Finding the pressure at which TaWTe3S (P3m1) reached the density we wanted

The question was at which pressure the density of TaWTe3S (P3m1) would reach 9.385 g/cm³, within 0.050 g/cm³, and we answered it with rev-vdW-DF2 calculations in VASP. Only the settings 0, 2, 4 and 6 GPa are admissible for the calculations.

At 0 GPa, the starting point, the calculation gave 8.979 g/cm³. At this point the value was too low. We knew that pressure raises the density, so we moved to 4 GPa, which gave 9.725 g/cm³.

We drew a straight line through the last two points, which hit the target near 2.2 GPa. We ran at 2 GPa, the closest setting we had, and got 9.389 g/cm³. That landed within the tolerance, which ended the search.